### Biaxial strain in the (001) plane as a control on the net spin moment per atom of Fe5Co3Ni2 (Cmmm)

For Fe5Co3Ni2 (Cmmm), the question is which biaxial strain in the (001) plane yields a net spin moment per atom of 1.783 μB within 0.005 μB. Calculations with PBEsol, carried out in GPAW, provide the answer. No settings other than -1, 0, +1 and +2 % were considered in the runs.

We begin at 0 %, where the calculation yields 1.823 μB. As the result is too high and the direction of change is not yet known, a second calculation at +2 % follows, giving 1.875 μB. A straight line through the last two runs reaches the target at about -1.5 %. The nearest available setting is -1 %, which gives 1.784 μB. This meets the target of 1.783 μB within the tolerance, which concludes the search after three runs.